Screening crystals of space group Imm2 that contain tellurium by longitudinal speed of sound

The aim is to find, among 8 crystals of space group Imm2 that contain tellurium, a crystal whose longitudinal speed of sound is 2.935 km/s within 0.040 km/s. We use PET-OMat-S in UPET and calculate one candidate at a time.

Below, each candidate is shown with its mean atomic mass, which is known beforehand.

| candidate | mean atomic mass (u) |
|---|---|
| Hg5TeSe3S | 139.95 |
| Zn2HgTe3 | 119.02 |
| Hg3Te2Se | 155.99 |
| MgCdHg3Te5 | 137.65 |
| ZnCd2Hg2Te5 | 132.94 |
| Cd3Te2Se | 111.90 |
| Zn3TeSeS | 72.46 |
| Zn3Te2Se | 88.39 |

Among crystals of space group Imm2 that contain tellurium, a higher mean atomic mass has in earlier results mostly gone with a lower longitudinal speed of sound, and we use this to pick the next candidate.

The search begins with Zn2HgTe3. Its calculated longitudinal speed of sound is 3.196 km/s. We need a lower value, so we choose ZnCd2Hg2Te5 with its higher mean atomic mass of 132.94 u. It gives 2.950 km/s. So this is the crystal that matches the target of 2.935 km/s, and the search ends.